The aim here is to find the share of Ti replaced by Ge at which TiO2 (P6_3/mmc) has a density of 1.84 g/cm³, give or take 0.05 g/cm³. Each run uses LDA in CP2K. For this, the options are 0, 25, 50, 75 and 100 %, with nothing outside that list.

We start at 75 %, which gives 2.61 g/cm³. That is above the target, and a single run does not show which way to move, so a second run is made at 50 %. It gives 2.34 g/cm³. A straight line through the last two runs reaches the target at about 4 %. The nearest available setting is 0 %, which gives 1.87 g/cm³. With 1.87 g/cm³ at 0 %, the target of 1.84 g/cm³ is met, after three runs.

Below is a summary of all runs, in the same order in which they were carried out.

| share replaced (%) | density (g/cm³) |
|---|---|
| 75 | 2.61 |
| 50 | 2.34 |
| 0 | 1.87 |